# Finding the share of Si replaced by Hf that gives Si2GeN4 (Pm) a set band gap

At which share of Si replaced by Hf does Si2GeN4 (Pm) reach a band gap of 3.014 eV, within 0.200 eV? PBE calculations in VASP answer this. Structures: relaxed with PBEsol before these calculations. Runs can be made at 0, 25, 50, 75 and 100 % only.

Start at 75 %, which gives 2.019 eV. This is too low. To find the direction, a second run at 100 % gives 1.494 eV.

Drawing a straight line through the last two results gives roughly 28 %. The closest setting, 25 %, yields 2.555 eV. The trend is right but too small, so 0 % follows and gives 3.597 eV. The target 3.014 eV lies between the results for 0 % and 25 %, but neither is within the tolerance. Closest is 25 %, with 2.555 eV. A straight line between the two reaches the target at about 14 %.